I wanted to find the thickness of a film with (100) faces at which Li3AgBrCl3 (I4mm) has an ionisation energy of 5.918 eV (tolerance 0.020 eV), so I ran GPAW 26.7.0 with PBE at several settings. The settings available to me are 5.2, 7.8, 10.3 and 12.9 Å, and nothing in between.

My first run, at 5.2 Å, gave 6.349 eV. The value from my first run was too high, and that run had used the last setting available in that direction. That left one side only, so I tried 10.3 Å and got 5.875 eV. The target lies between the results at 5.2 Å and 10.3 Å, so I tried 7.8 Å, which is between them. It gave 5.929 eV. That falls within the tolerance, so I did not need further runs. It took three runs in all.

I have put all of these runs in a table below, in the order they were done.

```
thickness (Å)	ionisation energy (eV)
5.2	6.349
10.3	5.875
7.8	5.929
```